Candidates: 9 crystals of space group F-43m. Wanted: a band gap of 5.5 eV, tolerance 0.2 eV. The band gap is computed candidate by candidate with B3LYP in VASP 6.6.1. Structures come from an earlier relaxation with r2SCAN. The mean atomic mass is already known for every candidate:

| candidate | mean atomic mass (u) |
|---|---|
| LaTiAlSnO6 | 43 |
| LaTiAlGeO6 | 38 |
| BaSrZrTiO6 | 46 |
| Sc4MnZnSe8 | 67 |
| ZrSiO4 | 31 |
| BaLaTiAlO6 | 45 |
| Ga7InSb8 | 99 |
| LaTiAlPbO6 | 52 |
| MgSc4ZnSe8 | 64 |

Among crystals of space group F-43m, a higher mean atomic mass mostly goes with a smaller band gap. This is known from earlier results. The search uses it to pick candidates.

The first candidate is MgSc4ZnSe8. Its band gap comes out as 1.9 eV.

The result is below the target. ZrSiO4 has a lower mean atomic mass (31 u) and is tried next. It gives 6.6 eV.

Linear estimate: mean atomic mass about 39 u. Closest left: LaTiAlGeO6, at 38 u. Value: 4.3 eV.

End of search. The mean atomic mass of the wanted crystal should be between 31 u and 38 u. That estimate rests on the results and on the search rule. No untried candidate falls in this range. The closest result came from ZrSiO4: 6.6 eV. Total: three runs.